We want the strain along [0001] under uniaxial stress that brings the volume per atom of Mo2Se3S (P3m1) to 18.40 Å³, give or take 0.03 Å³. Calculations with PET-OMAD-S+D3(BJ), run in UPET, are used to find it. We can run at 0, +1.2, +2.4 and +3.6 % and at no other settings.

We begin at 0 %, which gives 18.03 Å³. Because stretching a crystal usually gives it more volume, and the current value is too low, +1.2 % is the setting to try next. It gives 18.21 Å³. By a linear estimate the target sits at about +2.5 %, so the next run is at the nearest available setting, +2.4 %. Result: 18.39 Å³. Inside the tolerance, so no further runs are needed. Three runs in all.